Among 11 crystals of two elements, one was sought with a transverse speed of sound of 4.077 km/s, within 0.090 km/s. The PBEsol calculations, run in GPAW 26.7.0, took one candidate at a time. Each candidate's mean atomic mass was already available and is listed below.

| candidate | mean atomic mass (u) |
|---|---|
| CdS (zinc blende) | 72 |
| Mg3Sb2 (P-3m1) | 63 |
| OsO3 (ReO3 type) | 60 |
| YB2 (P6/mmm) | 37 |
| LaS (rock salt) | 85 |
| HgSe (wurtzite) | 140 |
| TiCu (CsCl type) | 56 |
| ZrAs (rock salt) | 83 |
| GaAs (wurtzite) | 72 |
| NiAs (NiAs type) | 67 |
| PbO (rock salt) | 112 |

This rule held for crystals of two elements in earlier results: those with a higher mean atomic mass mostly had a lower transverse speed of sound. It shaped the order of the search. The calculation for ZrAs, the first candidate, gave 3.099 km/s. That was too low, so the next candidate had a lower mean atomic mass: OsO3, with 60 u. It gave 4.061 km/s. This was the crystal in question, since its value lay within the tolerance of the target.